**A search over shear strain between [001] and [110] for a chosen mean nearest-neighbour distance of Eu2AuGe (Heusler)**

This search concerned the shear strain between [001] and [110] needed for Eu2AuGe (Heusler) to reach a mean nearest-neighbour distance of 3.1323 Å, within 0.0020 Å. The mean nearest-neighbour distance was calculated with PBEsol, using VASP. Runs could be performed only at 0, +0.75, +1.5 and +2.25 %.

The first run, at 0 %, gave 3.1552 Å. Since the first run was at the limit of the range and gave too high a value, every remaining candidate lay on one side of it. The following run used +1.5 % and returned 3.1328 Å. This was within the tolerance, and the search ended there.